Target formation energy among crystals of space group P-3m1

This section searches 13 crystals of space group P-3m1 for a formation energy of -3.006 eV/atom ± 0.100 eV/atom. Calculations use PBE in CP2K, one candidate at a time. Known values of mean atomic mass for all candidates:

| candidate | mean atomic mass (u) |
|---|---|
| HfNb2CN2 | 67.4 |
| Ti2InS3 | 51.1 |
| Y4AlGaN6 | 44.7 |
| Cs3ScV2O8 | 48.1 |
| TaNb2C3 | 67.1 |
| Cs2RbPb3I9 | 141.0 |
| VWAs2 | 96.2 |
| Hf2RuN3 | 83.3 |
| VMnP2 | 42.0 |
| ScTiAl2O6 | 24.3 |
| ZnPtSn2 | 124.5 |
| Ti3Al2W3C4 | 66.4 |
| Sr3ZrNb2O9 | 45.6 |

In earlier results for crystals of space group P-3m1, mean atomic mass and formation energy mostly rise together: a higher mean atomic mass means a higher formation energy. This informs which candidate is tried.

For Hf2RuN3, the first candidate, the calculation gives -1.044 eV/atom.

The result exceeds the target. The next choice, ScTiAl2O6, has a lower mean atomic mass of 24.3 u and gives -3.045 eV/atom.

With -3.045 eV/atom, ScTiAl2O6 meets the target of -3.006 eV/atom after two runs.